Search over biaxial strain in the (010) plane for a target mean nearest-neighbour distance in ThOs2B2 (Fddd)

For ThOs2B2 (Fddd), runs with PBEsol in the unnamed code search for the biaxial strain in the (010) plane that brings the mean nearest-neighbour distance to 2.2415 Å, within 0.0009 Å. Sampling is restricted to 0, +0.5, +1 and +1.5 %, with nothing in between.

Starting at 0 % yields 2.2354 Å. The value so far is too low. Since stretching a crystal usually moves its atoms apart, the next run moves to +1 %, which gives 2.2444 Å. A straight line through the last two runs reaches the target at about +0.68 %. The nearest available setting, +0.5 %, gives 2.2398 Å. Closest to the target of 2.2415 Å is +0.5 %, at 2.2398 Å, but it still lies outside the tolerance, as does the other neighbouring setting. The two settings, +0.5 % and +1 %, bracket the target. A straight line between their results meets it at about +0.68 %.